### Bismuth-doped crystals that contain selenium screened by substitution energy

Here the question is which of 12 bismuth-doped crystals that contain selenium reaches a substitution energy of 0.775 eV, give or take 0.100 eV. The substitution energy is computed for one candidate at a time, with PET-OMat-S+D3(BJ) in UPET 0.3.1. For each candidate, the change in volume per atom is available from earlier calculations:

```
candidate,crystal structure,defect,change in volume (%)
Hf5Se4S6,P3m1,"Bi-doped, cell of 45 atoms",1.2
Cd4Te3Se,P3m1,"Bi-doped, cell of 32 atoms",0.6
WMoSe2S2,P3m1,"Bi-doped, cell of 36 atoms",1.3
PtSnSe2S2,P3m1,"Bi-doped, cell of 36 atoms",1.3
GaSe,R3m,"Bi-doped, cell of 28 atoms",2.1
GeSn3Se8,P-3m1,"Bi-doped, cell of 36 atoms",0.2
Sb2Te2Se,R-3m,"Bi-doped, cell of 35 atoms",0.5
WMo3Se7S,P3m1,"Bi-doped, cell of 36 atoms",1.3
Sn4SeS7,Pm,"Bi-doped, cell of 24 atoms",1.1
MoSe2,P6_3/mmc,"Bi-doped, +3% biaxial strain in the (0001) plane, cell of 24 atoms",1.4
Ga2SeS,P-6m2,"Bi-doped, cell of 32 atoms",3.5
W3MoSe3S5,Cm,"Bi-doped, cell of 24 atoms",2.3
```

For bismuth-doped crystals that contain selenium, earlier results suggest that the substitution energy is mostly higher where the change in volume per atom is larger. We use this as a guide.

We start with Bi-doped Hf5Se4S6, which gives 4.691 eV. Since the result is above the target, the next candidate should have a smaller change in volume per atom. We choose Bi-doped GeSn3Se8 (0.2 %), which gives 0.807 eV. With this result inside the tolerance, the search stops here, after two runs.